The task is to find, among 16 crystals that contain antimony, one whose elastic constant C33 is 287.0 GPa within 8.0 GPa. The elastic constant C33 comes from PET-OMat-S calculations in UPET 0.3.1, run for one candidate at a time. Earlier calculations already provide the mean nearest-neighbour distance of all candidates:

```
candidate            mean nearest-neighbour distance (Å)
Ga3BiSbP (P3m1)                                   2.5606
InAuSb2 (P3m1)                                    2.7476
VGaSb (P3_112)                                    2.7403
InAu4Sn2Sb (I4/mmm)                               2.8725
LaAgSb2 (P4/nmm)                                  3.0568
Lu2BiSb (R-3m)                                    3.0717
In3Sb2P (I-4m2)                                   2.7484
Ga4Sb2PN (R3m)                                    2.3483
Mn2NiAuSb2 (R3m)                                  2.5915
InNi4Sb (P-6m2)                                   2.5227
Al3Ga3SbN5 (P3m1)                                 2.0003
Ga6BSb4As3 (R3m)                                  2.4752
Mn2CdSb (P-6m2)                                   2.7602
Ga3In3Sb2P4 (P3m1)                                2.5385
Al2InSbP2 (I-4m2)                                 2.4951
Al2B2SbN3 (P3m1)                                  1.7490
```

Among crystals that contain antimony, a larger mean nearest-neighbour distance has mostly gone with a lower elastic constant C33 in earlier results, so the next candidate is chosen accordingly.

1. Starting with Ga3In3Sb2P4, the calculated elastic constant C33 is 108.8 GPa.
2. To bring the value up, the next candidate has a smaller mean nearest-neighbour distance: Al2B2SbN3 (1.7490 Å). The result is 281.5 GPa.

This is close enough to 287.0 GPa, and the search ends here after two runs.